Of 13 crystals of space group Amm2, the one whose density equals 7.73 g/cm³ to within 0.20 g/cm³ is to be identified. Calculations are done singly, with PBE using VASP. The mean atomic mass is already known for every candidate and is listed below.

| candidate | mean atomic mass (u) |
|---|---|
| LaTaPb2O6 | 83.03 |
| Li2BiSbO6 | 44.06 |
| Al13Co2Ge | 33.83 |
| AlB3Sb2P2 | 45.61 |
| Si5SnC2 | 35.39 |
| Hf3VCN3 | 80.06 |
| ZrHfCo4Si3Ge | 66.23 |
| BaCaLi2Zn2 | 53.67 |
| SrCaTi2O6 | 31.94 |
| LaNbGe2O6 | 47.31 |
| Ba2TiPbO6 | 62.57 |
| ZrHf2GeO8 | 54.07 |
| Zr2HfTiO8 | 44.73 |

For crystals of space group Amm2, previous results indicate that the density is mostly higher when the mean atomic mass is higher. This is used to order the candidates.

For AlB3Sb2P2, the first candidate, the calculation gave 4.44 g/cm³. The value lies below the target. The next calculation was for ZrHfCo4Si3Ge, which has a higher mean atomic mass (66.23 u), and the result was 8.00 g/cm³. A linear estimate from the last two results placed the target at a mean atomic mass of about 64.67 u. The nearest candidate left was Ba2TiPbO6 (62.57 u), which gave 6.87 g/cm³. After three runs, no crystal meeting the condition has been found. The results and the search rule together place the mean atomic mass of the wanted crystal between 62.57 u and 66.23 u, a range that no remaining candidate occupies. Nearest to the target of 7.73 g/cm³ was ZrHfCo4Si3Ge, with 8.00 g/cm³.